Using PBE in VASP, we look for the biaxial strain in the (001) plane that brings the maximum atomic spin moment of Ba2NbFeO6 (P4/mmm) to 3.635 μB, within 0.010 μB. The runs are restricted to -3, -1.5, 0, +1.5 and +3 %. No other settings can be used.

Starting at 0 %, the result is 3.566 μB.

The value is too low, but one run alone does not tell us which way to move. A second run at −1.5 % gives 3.415 μB.

Since the last step took the result further from the target, we go the other way to +3 %. The result is 3.637 μB.

This is within tolerance. The answer is +3 %, where the value is 3.637 μB, found after three runs.